The question for Al2O3 (R-3c) is this: at which biaxial strain in the (0001) plane does its mean nearest-neighbour distance come to 1.8554 Å, within 0.0010 Å? Calculations with r2SCAN in VASP 6.6.1 will tell us. The calculations, however, can be carried out only at -2.25, -1.5, -0.75 and 0 %, so any answer has to come from among these settings.

Our first run is made at −0.75 % and returns 1.8471 Å. To correct a value that is too low, we use the fact that stretching a crystal usually moves its atoms apart. It points to 0 % as the next setting, for which we find 1.8554 Å. Since this is within the tolerance of the target, the search ends at this point.